## The biaxial strain in the (0001) plane at which SiC (wurtzite) reaches the wanted volume per atom

In this part we want to find the biaxial strain in the (0001) plane at which the volume per atom of SiC (wurtzite) reaches 10.68 Å³, within 0.03 Å³. To answer this we ran calculations with PBE in Quantum ESPRESSO. The calculations could be done at 0, +1, +2 and +3 % only.

We started at 0 % and got 10.49 Å³.

Since stretching a crystal usually gives it more volume and our value was too low, it made sense to try +1 % next. That run gave 10.68 Å³.

With 10.68 Å³ at +1 %, the target is met. Altogether this took two runs.